## Screening of crystals that contain selenium for a target minimum direct gap

Which of 13 crystals that contain selenium has a minimum direct gap of 0.63 eV, within 0.07 eV? The minimum direct gap is calculated with r2SCAN+D4 in the unnamed plane-wave code, one candidate at a time.

Each candidate's mean nearest-neighbour distance, as found in earlier calculations, appears in the table below.

```
candidate    structure  mean nearest-neighbour distance (Å)
Ga3InTeSe3        P3m1                               2.5303
Cd4SeS3           P3m1                               2.5486
ZnSe            P6_3mc                               2.4436
Zn5SeS4            R3m                               2.3333
GaInSeS           P3m1                               2.4934
In2TeSe            R3m                               2.7440
BeCd5Te4Se2       P3m1                               2.6541
GaSe              Pnnm                               2.4448
MgAlGaSe4          I-4                               2.4224
Cd5SeS4            R3m                               2.5444
HSeC2             C2/c                               1.3597
Zn4SeS3          P-43m                               2.3450
Cd2SeS           I-42d                               2.5656
```

Among crystals that contain selenium, a larger mean nearest-neighbour distance has mostly gone with a smaller minimum direct gap in earlier results, and the search uses this as a guide.

The search starts with Cd4SeS3, which gives 1.21 eV. This is too high, so the next candidate has a larger mean nearest-neighbour distance: In2TeSe, at 2.7440 Å. It gives 0.61 eV. This is the crystal that was looked for, and the search stops here.